### Finding the pressure that gives Si2Ge3Sn3 (Cm) a target lattice parameter a

To find the pressure that brings the lattice parameter a of Si2Ge3Sn3 (Cm) to 10.56 Å (within 0.01 Å), I ran a series of PET-OMat-S calculations with UPET. The settings available are 0, 1.5, 3 and 4.5 GPa. No other values can be run.

Starting at 4.5 GPa, the run gives 10.28 Å. At this point the result is too low. The physics helps here: pressure usually shortens the lattice parameters. So 1.5 GPa is the sensible next step, and it returns 10.46 Å. Drawing a straight line through the last two points puts the target near -0.2 GPa. The closest setting I can use is 0 GPa, and it gives 10.57 Å. That meets the target within the tolerance, and the search ends here.